Selecting one of the crystals of two elements by its density

We want a crystal among 12 crystals of two elements whose density is 7.7 g/cm³ to within 0.2 g/cm³. Each candidate is calculated separately with PET-OMat-S in UPET 0.3.1.

The mean atomic mass of each candidate is known in advance and given below.

```
candidate,mean atomic mass (u)
IrRu2 (C2/c),131.5
Cu5Sn (R32),72.7
AlAg (P3m1),67.4
Fe2Ni3 (P-3m1),57.6
ZnP3 (R-3m),39.6
V3Mn (Cmmm),51.9
Nb3B2 (P4/mbm),60.1
NbCd3 (Cu3Au type),107.5
PtS (wurtzite),113.6
Cu2Sn (cubic Laves),81.9
TaNb2 (cubic Laves),122.3
NiRu (P-3m1),79.9
```

In earlier results on crystals of two elements, the density was mostly higher for those with a higher mean atomic mass. This trend guides the choice.

1. The search starts with Cu5Sn, which yields 8.9 g/cm³.
2. To bring the value down, the next choice has a lower mean atomic mass: Nb3B2, with 60.1 u, giving 7.7 g/cm³.

The result meets the target, so this crystal ends the search.